**Tuning the minimum direct gap of SiC (zinc blende) through the thickness of a hydrogen-capped film with (110) faces**

It is to be determined at which thickness of a hydrogen-capped film with (110) faces a minimum direct gap of 1.59 eV ± 0.04 eV is obtained for SiC (zinc blende). PBE calculations are run in GPAW 26.7.0 for this. Only the settings 6.2, 10.8, 15.5 and 20.1 Å can be used for the runs.

The search is started at 10.8 Å, where 1.90 eV results. The result is too high, and the direction cannot be told from a single run. At 15.5 Å, 1.70 eV is then found.

Since the last step was in the right direction but too small, 20.1 Å is calculated next, yielding 1.59 eV. The target of 1.59 eV is reached within the tolerance. No further settings were tried.